### Determination of the biaxial strain in the (001) plane that sets the elastic constant C44 of GeO2 (rutile)

For GeO2 (rutile), the biaxial strain in the (001) plane is varied until the elastic constant C44 equals 143.83 GPa within 2.00 GPa. Each run uses PBEsol in Quantum ESPRESSO. Only the settings -3.6, -2.4, -1.2 and 0 % are accessible to the calculations.

The first run, at -1.2 %, gives 149.18 GPa.

Above target. To find the direction, the next run is made at 0 %, which gives 140.93 GPa. Final state of the search: no setting within the tolerance. The results for the neighbouring settings -1.2 % and 0 % enclose 143.83 GPa. Of the two, 0 % comes closest, at 140.93 GPa. The straight-line estimate for reaching the target is about -0.4 %.